At which biaxial strain in its plane does the mean nearest-neighbour distance of Nb2PdS6 (single layer) come to 2.3861 Å, within 0.0010 Å? This is determined below with PBEsol in VASP 6.6.1. The settings considered here are restricted to -2, -1, 0, +1 and +2 %.

At 0 %, a value of 2.3885 Å is obtained. It is known that stretching a crystal usually moves its atoms apart. With the current value too high, the calculation was therefore repeated at -2 %, which yielded 2.3781 Å. As -2 % and 0 % give values on either side of the target, the setting -1 % between them is examined, yielding 2.3831 Å. None of the available settings reproduces 2.3861 Å within the tolerance. It lies between the values for the adjacent settings -1 % and 0 %, of which 0 % is the closer, with 2.3885 Å. A straight line through both results reaches the target at approximately -0.4 %.

The following table gathers every run reported here, in order of execution.

| strain (%) | mean nearest-neighbour distance (Å) |
|---|---|
| 0 | 2.3885 |
| -2 | 2.3781 |
| -1 | 2.3831 |